**Finding a target elastic constant C11 among crystals of three elements**

The goal is a crystal with an elastic constant C11 of 404.8 GPa. A deviation of up to 10.0 GPa is accepted. There are 11 crystals of three elements to choose from. We calculate them one by one with MACE-MPA-0+D3(BJ) in MACE 0.3.16.

The following table lists the formation energy of the candidates. All values come from earlier calculations.

| candidate | structure | formation energy (eV/atom) |
|---|---|---|
| SiGeO4 | F-43m | −2.312 |
| Hf3SiO8 | P-43m | −3.577 |
| MgAsSe3 | R-3 | −0.530 |
| CeSO | P3m1 | −2.671 |
| YSc2N3 | P-3m1 | −1.995 |
| GaBiO3 | cubic perovskite | −1.607 |
| Y3GaO6 | R3 | −3.278 |
| GaInTe2 | R3m | −0.306 |
| Zn5TeC2 | P-62m | 0.449 |
| Zn3CdO4 | R3m | −1.434 |
| YIO | P4/nmm | −3.028 |

Earlier work on crystals of three elements shows a trend. A higher formation energy mostly comes with a lower elastic constant C11. The next candidate is chosen with this in mind.

Y3GaO6 is calculated first. It gives 257.3 GPa. Too low. The next candidate should have a lower formation energy. Hf3SiO8, at −3.577 eV/atom, gives 411.5 GPa. This meets the target of 404.8 GPa, so the search ends here.